Search for a prescribed effective electron mass among crystals of two elements

Using VASP with r2SCAN+D4, we screen 13 crystals of two elements one by one for an effective electron mass of 0.563 mₑ within 0.030 mₑ. The band gap of each candidate is known from earlier calculations, as listed below.

```
candidate	band gap (eV)
P2O3 (Fd-3m)	4.55
Bi2O3 (Fd-3m)	2.84
AlP (wurtzite)	2.29
GaN (zinc blende)	2.19
BiCl (C2/m)	0.75
Sb2S3 (R-3m)	0.58
Rb2S (antifluorite)	2.38
Rb2Te (antifluorite)	2.31
BSb (zinc blende)	0.85
NaF (rock salt)	7.44
Mg2C (antifluorite)	1.11
KI (rock salt)	4.62
LiF (rock salt)	10.69
```

Guided by earlier results, in which crystals of two elements with a larger band gap mostly show a larger effective electron mass, the search proceeds accordingly. The calculation begins with GaN and yields 0.176 mₑ. This is too low, so a crystal with a larger band gap follows: P2O3 (4.55 eV), giving 2.693 mₑ. A linear estimate places the target near a band gap of 2.55 eV. The closest remaining candidate, Rb2S at 2.38 eV, yields 0.358 mₑ. Too low. A larger band gap is needed, so Bi2O3 (band gap 2.84 eV) is calculated, giving 0.535 mₑ. This is the crystal sought, found after four runs.